## How the pressure must be set to reach the wanted lattice parameter c in CaCN2 (R-3m)

Problem: at which pressure does the lattice parameter c of CaCN2 (R-3m) reach 14.7752 Å, to within 0.0040 Å? This is answered by calculations with r2SCAN in VASP. Calculations can only be run at the following settings: 0, 2, 4, 6 and 8 GPa.

Run 1 at 2 GPa: 14.7988 Å. The current result is too high. Given that pressure usually shortens the lattice parameters, 6 GPa is the sensible next choice, and it yields 14.7576 Å.

Linearly, the target would lie at about 4.3 GPa. The closest setting available is 4 GPa. It gives 14.7755 Å. This is within the tolerance of the target, so the search ends here.